We searched for the strain along [001] under uniaxial stress at which the band gap of FeS2 (Pnnm) equals 0.79 eV to within 0.01 eV. All runs used PBEsol as implemented in VASP. The accessible settings are restricted to -1.5, 0, +1.5 and +3 %.

The initial run at 0 % resulted in 0.87 eV. The value was too high, but one run cannot show the direction. We therefore ran a second calculation at +3 % and obtained 0.95 eV. The last step went the wrong way, so the next run was at -1.5 %, on the other side. It gave 0.79 eV. This lies within the tolerance of the target value. No further runs are needed.